For SrAlSi (P-6m2), the thickness of a film with (11-20) faces that gives a mean nearest-neighbour distance of 2.71 Å, within 0.01 Å, is sought with r2SCAN calculations in VASP. Runs can be made at 4.2, 6.4, 8.5 and 10.6 Å and at no other settings.

The search starts at 4.2 Å and gets 2.68 Å.

The first run sat at the edge of the settings and fell short. Only one side is left to try. 6.4 Å comes next and yields 2.71 Å. This is within tolerance of the target, 2.71 Å, and the search ends after two runs.